**Screening point defects in crystals that contain cadmium for a target change in volume per atom**

Which of 13 point defects in crystals that contain cadmium has a change in volume per atom of 0.53 %, within 0.10 %? The change in volume per atom is calculated for one candidate at a time with SevenNet-0+D3(BJ) in SevenNet 0.13.0.

Previous calculations give the following distances to the site's neighbours for the candidates.

| candidate | crystal structure | defect | mean distance to neighbours (Å) |
|---|---|---|---|
| Cd2SeS | Pm | P-doped, cell of 32 atoms | 2.48 |
| Mg6ZnCdO8 | P4/mmm | P-doped, cell of 32 atoms | 2.53 |
| Cd8Se3S5 | P3m1 | Cl-doped, cell of 48 atoms | 2.78 |
| Zn2CdHgS4 | P3m1 | Ga-doped, cell of 32 atoms | 2.35 |
| Zn3CdSe4 | Pmm2 | I-doped, +1.2% biaxial strain in the (100) plane, cell of 32 atoms | 2.78 |
| CdCl2 | R-3m | Al-doped, cell of 36 atoms | 2.36 |
| CdAg2GeTe4 | I-42m | Ga-doped, cell of 32 atoms | 2.63 |
| ZnCdSiO4 | I2_12_12_1 | N-doped, cell of 28 atoms | 1.75 |
| ZnCd2Se2S | Cm | 16.7% Cu | 2.40 |
| CdSbO3 | R3 | Al-doped, cell of 40 atoms | 2.01 |
| MgCd5TeSe5 | Cm | Sb-doped, cell of 36 atoms | 2.79 |
| In2CdSe4 | Aem2 | 12.5% Sn | 2.62 |
| ZnCdTeSe | P3m1 | P-doped, cell of 36 atoms | 2.37 |

Previous calculations on point defects in crystals that contain cadmium show that a larger change in volume per atom is mostly found together with a larger distance to the site's neighbours. The next candidate is chosen with this in mind. Calculation begins with P-doped Mg6ZnCdO8, which gives 7.92 %. The last value being too high, N-doped ZnCdSiO4 follows, with a smaller distance to the site's neighbours of 1.75 Å. It returns 0.08 %. The value lies below the target. Moving to a larger distance to the site's neighbours, the next choice is Ga-doped Zn2CdHgS4 (distance to the site's neighbours: 2.35 Å), with the result 0.46 %. With this result inside the tolerance, the crystal is identified and the search stops.